This search looked for the biaxial strain in the (0001) plane at which Al2PN (R3m) had a density of 2.649 g/cm³, within 0.010 g/cm³. All runs used vdW-DF-cx in SIESTA 5.4.2. Runs could be carried out only at -2.4, -1.2, 0, +1.2 and +2.4 %.

The search began with a run at 0 % and a result of 2.681 g/cm³. The value at that point was too high. Since stretching a crystal usually lowers its density, the next run used +2.4 %, which gave 2.583 g/cm³.

Drawing a straight line through the last two results gave about +0.8 % for the target. The run at +1.2 %, the nearest possible setting, gave 2.631 g/cm³. The target of 2.649 g/cm³ lay between the results for 0 % and +1.2 %, but neither came within the tolerance. The closest was +1.2 %, with 2.631 g/cm³. A straight line between the two results reached the target at about +0.8 %.